Which of 8 crystals that contain lithium has a maximum zone-centre phonon frequency without LO shift of 318.25 cm⁻¹, within 20.00 cm⁻¹? To answer this, the maximum zone-centre phonon frequency without LO shift was calculated one candidate at a time using PBEsol in VASP. Earlier calculations provide the volume per atom of all the candidates, and these values are collected in the following table.

| candidate | structure | volume per atom (Å³) |
|---|---|---|
| NaLiCo2O4 | Pmm2 | 9.434 |
| LiSiBS4 | I-4 | 17.978 |
| LiHgC12 | P6/mmm | 11.994 |
| KLiTa2O6 | C2 | 13.773 |
| LiAsO3 | R-3 | 9.643 |
| RbLiTa2O6 | P4/mmm | 12.609 |
| Li2SnBr4Cl2 | I4/mmm | 28.203 |
| Li3NbS4 | P-43m | 27.146 |

Previous results for crystals that contain lithium reveal a tendency for a larger volume per atom to accompany a lower maximum zone-centre phonon frequency without LO shift, and the candidates were chosen with this in mind. The first calculation was done for LiAsO3, and the result is 713.69 cm⁻¹. The result is too high, which points to a larger volume per atom. The next candidate is therefore LiSiBS4, with a volume per atom of 17.978 Å³, and it gives 662.07 cm⁻¹. This is too high, so the next candidate should have a larger volume per atom: Li3NbS4, with a volume per atom of 27.146 Å³, which gives 482.88 cm⁻¹. As this is too high, a crystal with a larger volume per atom was needed, so Li2SnBr4Cl2 (volume per atom of 28.203 Å³) came next and gave 320.95 cm⁻¹. This value is sufficiently close to the target, so this crystal is the one the search was aiming for.